Which biaxial strain in the (001) plane gives InP (zinc blende) a minimum direct gap of 0.44 eV, within 0.01 eV? We find out by calculation with PBE in VASP 6.6.1. Only the settings -2, -1, 0, +1 and +2 % are open to us.

The search starts at -2 %, which gives 0.47 eV. The first run used an extreme setting. Its value is too high. Only settings on one side remain. The next run uses 0 %. It gives 0.44 eV. This meets the target within the tolerance. The search took two runs.